Finding a crystal of chosen formation energy among crystals that contain cadmium

The aim is to find, among 12 crystals that contain cadmium, one with a formation energy of −0.4037 eV/atom, to within 0.0800 eV/atom. The formation energy is calculated with PBEsol in VASP 6.6.1, one candidate at a time. The table gives the known mean atomic mass for every candidate.

| candidate | structure | mean atomic mass (u) |
|---|---|---|
| TiCd | P4/nmm | 80.14 |
| ZrTiCd2O6 | P4/mmm | 45.99 |
| CdHg3SeS3 | Amm2 | 111.17 |
| BaCdPF | P4/nmm | 74.93 |
| Mg2CdWTe6 | Pmmn | 111.05 |
| Ca2Mg2CdO5 | Immm | 32.12 |
| MgCdCo2O4 | Pm | 39.82 |
| Be5CdSe6 | P3m1 | 52.61 |
| Mg5CdTe6 | P31m | 83.29 |
| Cd4Te3S | P-43m | 108.06 |
| Cd2Bi | P6_3/mmc | 144.60 |
| Mg3Cd2Hg5TeSeS8 | Pm | 88.19 |

Earlier results suggest that, within crystals that contain cadmium, the formation energy is mostly higher where the mean atomic mass is higher. This informs the next choice.

Candidate one is Mg2CdWTe6: −0.0800 eV/atom. That is too high. The next candidate has a lower mean atomic mass: Cd4Te3S (108.06 u), which gives −0.4130 eV/atom. That matches the target of −0.4037 eV/atom within the tolerance, so this is the crystal looked for, found after two runs.